## SiGe3O8 (P2): setting the density by biaxial strain in the (100) plane

We look for the biaxial strain in the (100) plane that brings the density of SiGe3O8 (P2) to 5.73 g/cm³ (tolerance 0.01 g/cm³), calculating with rigid-ion Morse in LAMMPS. Only the settings -2.25, -1.5, -0.75 and 0 % are available for runs.

We start at 0 % and obtain 5.67 g/cm³. Stretching a crystal usually lowers its density. With the value so far too low, the search continues at −0.75 %, which yields 5.73 g/cm³. With this result inside the tolerance, the search is complete.